Which of 10 films that contain aluminium has a band gap of 0.60 eV, within 0.10 eV? The band gap is calculated for one candidate at a time with PBEsol in VASP. The table lists the mean nearest-neighbour distance of each candidate as obtained in earlier calculations.

```
candidate          crystal structure                    film  mean nearest-neighbour distance (Å)
La2Al3In3(0001)                    –  9 Å, In at the surface                                 2.95
AlInAsP(010)                      Pm                  14.3 Å                                 2.43
TiAlCoRh(110)                   P4mm                   6.4 Å                                 2.47
Y3Al3Se2O7(11-20)                  –  8 Å, Se at the surface                                 2.01
AlMoB(001)                      Cmcm                   6.2 Å                                 2.15
AlGaCuIr(110)                      –  8 Å, Ga at the surface                                 2.54
AlB2N3(11-20)                   P3m1                   4.1 Å                                 1.54
ScAlO3(001)                     Pnma                   9.8 Å                                 1.91
Al2NiPt(110)                  P4/mmm                   8.4 Å                                 2.49
ScAl2InN4(110)                  Imma                   6.5 Å                                 2.08
```

The choice is guided by earlier results for films that contain aluminium, in which the band gap is mostly smaller where the mean nearest-neighbour distance is larger. The first candidate, AlInAsP(010), gives a band gap of 0.84 eV. Too high, so the search turns to a larger mean nearest-neighbour distance, choosing AlGaCuIr(110) (2.54 Å), which gives 0.00 eV. The last two results, joined by a straight line, point to a mean nearest-neighbour distance near 2.46 Å. Among those left, TiAlCoRh(110) at 2.47 Å is closest, and it gives 0.00 eV. The results so far and the search rule place the sought crystal at a mean nearest-neighbour distance between 2.43 Å and 2.47 Å, but none of the remaining candidates falls in this range. The closest result, 0.84 eV, was obtained for AlInAsP(010).